# Which strain along [1-100] under uniaxial stress gives ZrNiCu (P-62m) the required transverse strain

The task is to find the strain along [1-100] under uniaxial stress at which the transverse strain of ZrNiCu (P-62m) reaches 0.4 %, within 0.1 %. PET-OMAD-S calculations in UPET provide the answer. We can run calculations only at -1.5, -0.75, +0.75 and +1.5 %.

A first calculation at -1.5 % returns 0.7 %.

The current result is too high, and a crystal that is stretched in one direction usually shrinks across it. The search therefore tries -0.75 % next and obtains 0.3 %.

That meets the target of 0.4 % within the tolerance, and the search stops.

Exactly 0.4 % falls at approximately -0.938 % when we interpolate between runs.